Which strain along [010] under uniaxial stress gives AlGa3O6 (Cm) a band gap of 2.763 eV? A deviation of up to 0.006 eV is accepted. The band gap is calculated with PBEsol in Quantum ESPRESSO. Only -2, -1, 0, +1 and +2 % are open to calculation.

At +2 %, the result is 2.662 eV. The value from the first run is too low. That run used an extreme setting, so every remaining setting lies on one side. We try 0 % next and get 2.730 eV. By a linear estimate, the target lies at about -1.0 %. The closest available setting is -1 %, and it gives 2.761 eV. This is within the tolerance. The search ends.

All runs described above appear below, in order.

| strain (%) | band gap (eV) |
|---|---|
| 2 | 2.662 |
| 0 | 2.730 |
| -1 | 2.761 |